At which biaxial strain in the (0001) plane does the in-plane stress of Ta2C (CdI2 type) reach −15.470 GPa, within 1.000 GPa? We answer this with PBEsol calculations in Quantum ESPRESSO. Runs are restricted to -2.4, -1.2, +1.2 and +2.4 %, and no other settings can be requested.

A first run at +1.2 % yields 6.722 GPa. More stretching needs more tensile stress. With the value so far too high, the search continues at −2.4 %, which yields −15.224 GPa. With this result inside the tolerance, the search is complete.